# Solution sheet: Debye temperature of crystals that contain calcium

Which of 9 crystals that contain calcium has a Debye temperature of 353.6 K, within 9.0 K? The Debye temperature is calculated for one candidate at a time, with LDA in Quantum ESPRESSO.

Each candidate has a known mean nearest-neighbour distance from earlier calculations. See the table.

```
candidate                  mean nearest-neighbour distance (Å)
CaGeO3 (cubic perovskite)                                2.005
CaSe (rock salt)                                         2.895
Ca2PBr (R-3m)                                            2.848
SrCaO2 (P4/mmm)                                          2.452
SrCaBrN (P2/m)                                           2.620
Ca2SeS (P4/mmm)                                          2.841
Ca2PI (R-3m)                                             2.910
CaMgGe (half-Heusler)                                    2.864
Ca2PCl (R-3m)                                            2.808
```

The rule for crystals that contain calcium is simple. A larger mean nearest-neighbour distance mostly comes with a lower Debye temperature. So mean nearest-neighbour distance guides the search.

1. First candidate: Ca2SeS. Result: 400.6 K.
2. That is too high. So a crystal with a larger mean nearest-neighbour distance is next: Ca2PI, with 2.910 Å. It gives 293.2 K.
3. From the last two results, a straight line points to a mean nearest-neighbour distance near 2.871 Å. CaMgGe is nearest among the rest, at 2.864 Å. It gives 371.0 K.
4. This is too high, so we need a larger mean nearest-neighbour distance. CaSe has 2.895 Å. Its result is 347.3 K.

This crystal fits. The search stops here.